# Reaching a target band gap in BaTiO3 (R3m) by varying the share of Ba replaced by Sr

Which share of Ba replaced by Sr gives BaTiO3 (R3m) a band gap of 1.902 eV, within 0.020 eV? We find out by calculation with PBEsol in CP2K 2026.2. Runs are available only at 0, 33.3, 66.7 and 100 %.

At 33.3 %, the first run yields 2.134 eV.

We are above the target. To learn the direction, a second run is needed. At 66.7 % it gives 2.001 eV.

By a linear estimate, the target lies at about 92 %. The nearest setting available is 100 %, which yields 1.915 eV.

The target was 1.902 eV. This result lies within the tolerance, so we stop after three runs.

Here is the full list of runs, in the order in which they were made.

<table>
<tr><th>share replaced (%)</th><th>band gap (eV)</th></tr>
<tr><td>33.3</td><td>2.134</td></tr>
<tr><td>66.7</td><td>2.001</td></tr>
<tr><td>100</td><td>1.915</td></tr>
</table>